# Search over biaxial strain in the (001) plane for the target mean nearest-neighbour distance of AlSb (zinc blende)

Runs with PET-MAD-S 1.6 in UPET determine at which biaxial strain in the (001) plane the mean nearest-neighbour distance of AlSb (zinc blende) equals 2.6949 Å, within 0.0010 Å. The search is limited to the settings 0, +1, +2 and +3 %.

The first run, at 0 %, gives 2.6778 Å. The current result is too low, and stretching a crystal usually moves its atoms apart. The next run therefore uses +2 % and yields 2.6953 Å. The target of 2.6949 Å is met within the tolerance, so no further run is needed.